Strain along [001] under uniaxial stress as a handle on the c-axis product of resistivity and mean free path of YZn (CsCl type)

The goal is to find the strain along [001] under uniaxial stress at which the c-axis product of resistivity and mean free path for YZn (CsCl type) comes to 10.319 ×10⁻¹⁶ Ω m², within 0.200 ×10⁻¹⁶ Ω m². I ran PBEsol calculations in VASP at several settings. Keep in mind that runs are only possible at -3, -1.5, +1.5 and +3 %, so the answer has to be one of those settings.

I started at −3 % and got 13.607 ×10⁻¹⁶ Ω m². That first value was too high, and because it came from the setting at the edge of the range, there's just one direction left to try. +1.5 % came next and gave 9.769 ×10⁻¹⁶ Ω m².

The results at −3 % and +1.5 % bracket the target. Running at −1.5 %, between the two, gives 10.322 ×10⁻¹⁶ Ω m². That sits within the tolerance of the target, so no further runs are needed. Total: three runs. For exactly 10.319 ×10⁻¹⁶ Ω m², interpolation between runs gives a setting of about −1.48 %.

Here are all the runs described above, in the order I ran them:

| strain (%) | c-axis product of resistivity and mean free path (×10⁻¹⁶ Ω m²) |
|---|---|
| −3 | 13.607 |
| 1.5 | 9.769 |
| −1.5 | 10.322 |